Screening crystals that contain aluminium for a target Young's modulus

The question is which of 13 crystals that contain aluminium reaches a Young's modulus of 82.15 GPa, with a tolerance of 4.00 GPa. Candidates are calculated individually with PET-OMAD-S in UPET. The formation energy of each candidate is known from earlier calculations and is listed below.

| candidate | formation energy (eV/atom) |
|---|---|
| SrAl2H2 (P-3m1) | -0.3260 |
| AlSb (wurtzite) | -0.1148 |
| BaLaAl2Si2 (P6mm) | -0.3802 |
| Al2Pd (antifluorite) | -0.6003 |
| Al8CuRuMo2 (Pmm2) | -0.1098 |
| Al2HgTe4 (I-4) | -0.3362 |
| Sc6AlInN8 (P2) | -1.6641 |
| GaAlSb2 (P-4m2) | -0.1182 |
| AlGa3Bi2As2 (Cmm2) | -0.0786 |
| LaAlGe (I4_1md) | -0.6546 |
| Al2Ga2PN3 (Pm) | -0.7093 |
| AlCu (P4/mmm) | -0.1751 |
| Al2InAsP2 (I-4m2) | -0.3930 |

The candidates are crystals that contain aluminium. For such crystals that contain aluminium, earlier results link a higher formation energy with a lower Young's modulus in most cases. The choice relies on this link.

For the first candidate, Al2Pd, the Young's modulus comes out as 119.28 GPa.

Above target. Next is BaLaAl2Si2, chosen for its higher formation energy (-0.3802 eV/atom), with the result 80.64 GPa.

This crystal meets the target, which ends the search.